### Locating a specified mean nearest-neighbour distance among crystals that contain gallium

Target: a mean nearest-neighbour distance of 2.3623 Å, within 0.0300 Å, among 12 crystals that contain gallium. Each candidate is calculated with HSE06 in VASP, one after the other.

Each candidate's mean atomic mass is available in advance and appears in the table below.

```
candidate    structure  mean atomic mass (u)
Ga4BiAs3         P-43m                    89
Ga2TeSe2        I4_1md                    85
GaBiTeO6          P312                    56
AgGaS2           P-4m2                    60
Ga2TeSe           Ima2                    87
Ta3NbGa4O16         C2                    49
Ga3InSb4         P-43m                   101
Zn2GaAgSe4       I-42m                    78
AlGa3Te2S4          Cm                    62
CaGaAsO         P6_3mc                    50
Li2GaRh          F-43m                    47
AgGaS2            P3m1                    60
```

The choice of candidate follows a trend from earlier results for crystals that contain gallium: where the mean atomic mass is higher, the mean nearest-neighbour distance is mostly larger as well.

1. For Ga2TeSe, the first candidate, the result is 2.6837 Å.
2. The result is too high, so the next candidate has a lower mean atomic mass: AlGa3Te2S4, with 62 u. It gives 2.3455 Å.

The value meets the target 2.3623 Å within the tolerance, so this crystal is the result of the search.